### Selecting from crystals of space group P6_3/mmc that contain cobalt by formation energy

For 9 crystals of space group P6_3/mmc that contain cobalt, the question is which one has a formation energy of -0.36 eV/atom, give or take 0.03 eV/atom. The formation energy of each candidate is calculated in turn with PBE in GPAW. For each candidate, the table gives the mean atomic mass, which is known beforehand.

```
candidate  mean atomic mass (u)
Co2Si                      48.7
NaCoO2                     28.5
TiCoSn                     75.2
InCoNi                     77.5
Ti2GaCo3                   57.0
Co3Ag                      71.2
NbCo3                      67.4
YAlCo3Si                   53.5
Co3Ir                      92.3
```

Guided by earlier results for crystals of space group P6_3/mmc that contain cobalt, the search assumes that a higher mean atomic mass mostly means a higher formation energy.

First in line is InCoNi, with a formation energy of 0.20 eV/atom. Since the value is above the target, a candidate with a lower mean atomic mass is chosen: YAlCo3Si, at 53.5 u. Its result is -0.54 eV/atom. The last two results, joined by a straight line, point to a mean atomic mass near 59.3 u. Next is Ti2GaCo3, whose mean atomic mass of 57.0 u is the closest remaining. The result is -0.38 eV/atom. That is within the tolerance: the crystal sought is Ti2GaCo3, with -0.38 eV/atom, found after three runs.